Target: a volume per atom of 12.5 Å³, within 0.3 Å³, among 12 crystals that contain hafnium. Candidates are calculated one at a time with PBEsol in Quantum ESPRESSO.

Candidates and their known mean atomic mass:

```json
[
  {"candidate": "HfCrC2", "structure": "P4/mmm", "mean atomic mass (u)": 63.63},
  {"candidate": "HfAlPd2", "structure": "I4/mmm", "mean atomic mass (u)": 104.58},
  {"candidate": "ZrHf2Ti3N6", "structure": "Cm", "mean atomic mass (u)": 56.32},
  {"candidate": "Hf5GeN8", "structure": "F-43m", "mean atomic mass (u)": 76.94},
  {"candidate": "Hf2TlC", "structure": "P6_3/mmc", "mean atomic mass (u)": 143.34},
  {"candidate": "Hf2TiSnO8", "structure": "I-42m", "mean atomic mass (u)": 54.30},
  {"candidate": "HfTa3", "structure": "P-6m2", "mean atomic mass (u)": 180.33},
  {"candidate": "ZrHfSe4", "structure": "I-4m2", "mean atomic mass (u)": 97.60},
  {"candidate": "HfSi2GeO8", "structure": "P-1", "mean atomic mass (u)": 36.27},
  {"candidate": "HfNiSi", "structure": "half-Heusler", "mean atomic mass (u)": 88.42},
  {"candidate": "Hf5CO4", "structure": "R-3m", "mean atomic mass (u)": 96.85},
  {"candidate": "Zr2HfC2N", "structure": "P3m1", "mean atomic mass (u)": 66.49}
]
```

Guide for the choice: in earlier results on crystals that contain hafnium, those with a higher mean atomic mass mostly had a larger volume per atom.

First candidate: HfSi2GeO8. Its volume per atom is 9.2 Å³.

That is too low. Next comes a crystal with a higher mean atomic mass: HfCrC2, at 63.63 u. It gives 10.5 Å³.

From a straight line through the last two points, the target corresponds to a mean atomic mass of about 105.72 u. HfAlPd2, at 104.58 u, comes nearest among those left and yields 16.0 Å³.

A straight line through the last two results puts the target at a mean atomic mass of about 78.52 u. Nearest among those left: Hf5GeN8 (76.94 u), giving 12.6 Å³.

This crystal satisfies the search for 12.5 Å³. Total: four runs.